At which number of layers does the electron affinity of CdH2O2 (P-3m1) reach 2.271 eV, within 0.030 eV? This was determined with PBEsol+D3(BJ) calculations in SIESTA. Runs are restricted to 1, 2, 3 and 4 layers.

A value of 2.386 eV is obtained in the first run, at 3 layers. To see which way to move from a value that is too high, the setting is changed to 4 layers, where the result is 2.452 eV. Reversing direction after the last step, the calculation at 1 layer gives 1.920 eV. With the target enclosed by the values at 1 layer and 3 layers, an intermediate setting, 2 layers, is chosen, yielding 2.252 eV. This lies within the tolerance, so the search ends here.